The goal was to identify which of 10 crystals that contain cadmium has an effective electron mass of 0.43 mₑ to within 0.01 mₑ. For this purpose, the effective electron mass was calculated with PBEsol in VASP, one candidate after another.

The candidates and their minimum direct gap, taken from earlier calculations, are summarised in the following table.

\begin{tabular}{lrr}
\hline
candidate & structure & minimum direct gap (eV) \\
\hline
Cd2BrCl3 & P-6m2 & 1.0 \\
Be2Cd3Te5 & R3m & 1.1 \\
ZnCd2S3 & C2 & 1.3 \\
ZnCdS2O8 & Amm2 & 3.7 \\
ZnCd2HgS4 & Cm & 0.3 \\
CaCdO2 & P-3m1 & 1.4 \\
MgCdGePbO6 & R3 & 0.7 \\
ZnCd4Se2S3 & R3m & 0.5 \\
Cd8SeS7 & P3m1 & 0.7 \\
ZnCd4SeS4 & Cm & 0.9 \\
\hline
\end{tabular}

Among crystals that contain cadmium, earlier results indicate that a larger minimum direct gap is mostly accompanied by a larger effective electron mass. This relation was used to select the next candidate. The initial calculation, for ZnCd4SeS4, gives 0.11 mₑ. The value falls short of the target, and we therefore selected ZnCdS2O8, whose minimum direct gap of 3.7 eV is larger. Its calculation gives 0.43 mₑ. Its value matches the target of 0.43 mₑ within the tolerance, so this is the crystal that was sought.